At what biaxial strain in the (001) plane does the minimum optical phonon frequency of TiO2 (I4_1/amd) come to 155.36 cm⁻¹, within 3.00 cm⁻¹? I answered this with PBEsol calculations in VASP 6.6.1. The calculations were limited to the settings -1, 0, +1 and +2 %. Any answer therefore refers to one of these values rather than to a point in between.

A first run was made at 0 %, and the result is 139.61 cm⁻¹. As the value is too low and the right direction is not yet known, the next run was at -1 %. It gives 155.61 cm⁻¹. As this falls within the tolerance, no further runs were needed. If the runs are interpolated, a value of exactly 155.36 cm⁻¹ would occur at roughly -0.98 %.